**InAs (wurtzite): maximum zone-centre phonon frequency without LO shift against biaxial strain in the (0001) plane**

At which biaxial strain in the (0001) plane does the maximum zone-centre phonon frequency without LO shift of InAs (wurtzite) reach 214.9 cm⁻¹, within 0.7 cm⁻¹? Calculations with PBEsol in VASP answer this. The available settings are -3, -2, -1 and 0 %, and no others.

At 0 %, the first run gives 210.1 cm⁻¹. Run one used an end setting and came out too low. That leaves settings on one side only. Next is -2 %, which gives 219.4 cm⁻¹. A straight line through the last two runs reaches the target at about -1.0 %. The nearest available setting is -1 %. It gives 215.0 cm⁻¹. This meets the target 214.9 cm⁻¹. No further runs are needed.